# Screening of crystals that contain copper for a target transverse speed of sound

Among 14 crystals that contain copper, the aim was to find one with a transverse speed of sound of 2.134 km/s, within 0.050 km/s. Each candidate was calculated separately with SevenNet-0 in SevenNet. The known mean atomic mass of the candidates is listed in the next table.

```
candidate        structure  mean atomic mass (u)
Mg3CdCu4O8            Amm2                  35.5
CuSn2O3               Cmm2                  58.2
Be4CdCu              F-43m                  35.3
MgNiCu                P3m1                  48.8
Al5CuAg              P-6m2                  43.8
Al2CuPt               P3m1                  78.1
CoCu                  P2/m                  61.2
In6Co2CuAu3           P2/m                 121.8
CuSbSO                 R3m                  58.3
Cu4ICl3              P-43m                  60.9
Zn2CuO3                 Cm                  40.4
CuSe           zinc blende                  71.3
Ba2SrCaCu4Bi4         C2/m                 124.4
BaSrCuWO6              I-4                  56.8
```

Among crystals that contain copper, a higher mean atomic mass had mostly come with a lower transverse speed of sound in earlier results, so this trend was followed when picking candidates.

The search began with Cu4ICl3. Its transverse speed of sound came out as 1.472 km/s. Since the result was below the target, I moved to a lower mean atomic mass and took Be4CdCu (35.3 u). This gave 2.566 km/s. A straight line through the last two results put the target at a mean atomic mass of about 45.4 u. Of the remaining candidates, Al5CuAg came closest, with 43.8 u, and it gave 2.158 km/s. This matched the target of 2.134 km/s, and the search was stopped.